This section follows a search for the biaxial strain in the (001) plane that brings the volume per atom of Co2Pt2Si3Ge (Pm) to 14.005 Å³, with a tolerance of 0.030 Å³, based on PET-MAD-S 1.6 runs in UPET. Runs are available at -2.4, -1.2, 0, +1.2 and +2.4 % and at no other settings, which means the setting in question can only be one of these.

Starting at 0 %, the calculation gives 13.673 Å³. It is known that stretching a crystal usually gives it more volume. With the current value too low, this pointed the search toward +1.2 %, and the run there gave 13.841 Å³. A linear estimate from the last two results places the target near +2.4 %. The closest setting available is +2.4 %, where the value is 14.002 Å³. This lies within the tolerance, so the search ends here after three runs.